The refractive index at 589 nm of PbS (Cmcm) as a function of pressure

The question here concerns PbS (Cmcm): for what pressure is its refractive index at 589 nm equal to 5.118, within 0.020? I address it with rev-vdW-DF2, as implemented in VASP 6.6.1. Calculations are available only at the following settings: 0, 2, 4, 6 and 8 GPa.

The first run, at 0 GPa, gives 4.918. I began at one end of the range of settings, and the result there was too low. All remaining candidates lie on the opposite side, so the second run uses 4 GPa. It gives 5.218. The straight line through the previous two results meets the target near 2.7 GPa. I chose 2 GPa as the closest setting and obtained 5.118. With this result inside the tolerance, no further runs are needed. The search took three runs.